At which strain along [010] under uniaxial stress does the transverse strain of ZnCd4SeS4 (Cm) reach 0.80 %, within 0.08 %? Calculations with PBEsol in GPAW 26.7.0 answer this. Runs are available only at -2.4, -1.2, +1.2 and +2.4 %.

The search starts at +2.4 %, which gives −0.84 %. It is known that a crystal that is stretched in one direction usually shrinks across it. The value so far being too low, +1.2 % was chosen next and gave −0.42 %.

A linear estimate from the last two results puts the target near −2.3 %. The closest setting is −2.4 %, which gives 0.81 %. This meets the target of 0.80 % within the tolerance, and the search stops after three runs.